**Effective hole mass of Na2WO4 (spinel) as a function of biaxial strain in the (001) plane**

PBEsol calculations in SIESTA 5.4.2 locate the biaxial strain in the (001) plane that gives Na2WO4 (spinel) an effective hole mass of 4.149 mₑ, within 0.006 mₑ. The setup permits calculations at 0, +0.8, +1.6 and +2.4 % and at no other settings.

At 0 %, the first run yields 4.211 mₑ. The search opens at the extreme end of the range, and the result there is too high. That leaves settings on one side only. We run +1.6 % next and obtain 4.149 mₑ. The result lies within the tolerance, which ends the search after two runs.